We search for the biaxial strain in the (001) plane that brings the mean nearest-neighbour distance of NbCrCN (P4/mmm) to 2.084 Å within 0.001 Å, using PBEsol in VASP 6.6.1. We can run calculations only at 0, +0.8, +1.6 and +2.4 %.

The search begins at 0 %, which gives 2.095 Å.

The search opens at the extreme end of the range, and the result there is too high. That leaves settings on one side only. We run +1.6 % next and obtain 2.084 Å.

The result lies within the tolerance, which ends the search after two runs.